Here, 10 crystals that contain zirconium are candidates for a band gap of 1.03 eV, with a tolerance of 0.04 eV. Their band gaps are calculated singly with rev-vdW-DF2, run in VASP, until one fits. For each candidate, the formation energy is already known from previous calculations:

```
candidate	structure	formation energy (eV/atom)
ZrHfSn2Se4S4	P3m1	-1.0080
Zr2TeS3	Pmn2_1	-1.3354
Zr3WTe8	Imm2	-0.5533
Zr2Si3Sn2C3	P3m1	0.2629
ZrGe2PbTe5	P3m1	-0.3764
ZrSn3Se5S3	P3m1	-0.6729
ZrSeS	P3m1	-1.5403
ZrWO5	Pmc2_1	-2.5857
ZrW2O8	P-3m1	-2.5939
ZrTiS4	P3m1	-1.5553
```

In crystals that contain zirconium, as earlier calculations show, a higher formation energy mostly coincides with a smaller band gap. The search takes this tendency as its guide.

The first calculation, for ZrSeS, yields 0.46 eV.

Since the value is too low, the next candidate should have a lower formation energy. ZrTiS4, with −1.5553 eV/atom, gives 0.31 eV.

Despite its formation energy, ZrTiS4 leaves the value further from the target than before. The guide is imperfect, and the search goes on from here. With the value below the target, ZrWO5 is chosen for its lower formation energy of −2.5857 eV/atom. Its result is 1.04 eV.

That matches the target of 1.03 eV, so this crystal is the one being looked for.